# The ionisation energy across films with (001) faces: finding a match

We search 11 films with (001) faces for an ionisation energy of 5.0 eV, allowing a deviation of 0.1 eV. The calculations, one candidate at a time, use r2SCAN in VASP. The table below lists the mean nearest-neighbour distance of every candidate, taken from earlier calculations.

| candidate | crystal structure | film | mean nearest-neighbour distance (Å) |
|---|---|---|---|
| CdO(001) | rock salt | 11.8 Å | 2.358 |
| ZrO2(001) | P2_1/c | 7.8 Å | 2.003 |
| GeO2(001) | P4_12_12 | 10.8 Å | 1.722 |
| AgO(001) | P2_1/c | 10.7 Å | 2.042 |
| Ta2O5(001) | C2/c | 8.1 Å | 1.845 |
| MgZnO2(001) | I4_1/amd | 8.5 Å | 2.097 |
| InCl(001) | Cmcm | 9.0 Å | 2.801 |
| TaNO(001) | P2_1/c | 7.7 Å | 1.944 |
| BaGeO3(001) | P2_12_12_1 | 19.3 Å | 1.925 |
| SnO2(001) | Fd-3m | 8.9 Å | 2.071 |
| YAsO4(001) | I4_1/a | 5.6 Å | 1.797 |

We can guide the search with a trend seen in earlier results for films with (001) faces: where the mean nearest-neighbour distance is larger, the ionisation energy is mostly lower.

We start with YAsO4(001), whose ionisation energy comes out as 7.7 eV. Since we are above the target, the next candidate should have a larger mean nearest-neighbour distance. We choose CdO(001), whose mean nearest-neighbour distance is 2.358 Å, and get 5.0 eV. The search among the crystals is complete, since this one meets the target of 5.0 eV.